**Finding the strain along [0001] under uniaxial stress at which NbIr6W (P-6m2) reaches a target transverse strain**

At which strain along [0001] under uniaxial stress does the transverse strain of NbIr6W (P-6m2) reach -0.4 %, within 0.1 %? This question is answered by calculations with CHGNet 0.3.0 in the chgnet package. Only the settings -2, -1, +1 and +2 % can be used in the calculations.

At +2 %, the calculation yields -0.8 %. Because the current value is too low and a crystal that is stretched in one direction usually shrinks across it, the setting is moved accordingly. The run at -1 % gives 0.4 %. The last two runs suggest, by a linear estimate, a setting of about +1.0 %. The closest one available is +1 %, and it yields -0.4 %. The result falls within the tolerance, and the search stops after three runs.